A volume per atom of 11.61 Å³, within 0.80 Å³, is the target for a search among 10 crystals of space group P-3m1. The calculations use r2SCAN in GPAW, one candidate after another.

For each candidate, the mean atomic mass is already available:

```
candidate,mean atomic mass (u)
Bi2Se,165.64
TiNb3Al2Ru6,82.25
AlMoN2,37.74
Y2AsTe2S,90.00
CsAu3Se2,146.96
LaScAl2O6,33.38
Ti3Al2W3C4,66.43
Ta4V6SiPb,105.39
Hf2Ti4CN,71.81
CdPb2Te3,151.60
```

The search is guided by a trend seen in earlier results for crystals of space group P-3m1: where the mean atomic mass is higher, the volume per atom is mostly larger as well.

The calculation for CsAu3Se2 comes first and yields 31.56 Å³. To lower the result, a crystal with a lower mean atomic mass is taken: AlMoN2 (37.74 u). Its result is 9.20 Å³. The value is too low. With a higher mean atomic mass of 71.81 u, Hf2Ti4CN is next and gives 15.09 Å³. By a linear estimate, the target lies at a mean atomic mass of about 51.68 u. The next candidate is Ti3Al2W3C4, nearest at 66.43 u, with a result of 12.28 Å³. The result lies within the tolerance, so this crystal is the one sought. The search took four runs.